We want the biaxial strain in the (0001) plane at which the density of Zn2Cu3 (R-3m) reaches 7.937 g/cm³, within 0.020 g/cm³, and we find it with PBE calculations in VASP. The runs are limited to 0, +1.5, +3 and +4.5 %, and nothing in between.

The first run, at 0 %, gives 8.193 g/cm³. Right now we are too high. Here the physics helps: stretching a crystal usually lowers its density. That points us to +1.5 %, which gives 8.070 g/cm³. A straight line through the last two runs hits the target at about +3.1 %. The nearest setting we can use is +3 %, and it gives 7.947 g/cm³. We are within the tolerance now, so we can stop. In total it takes three runs.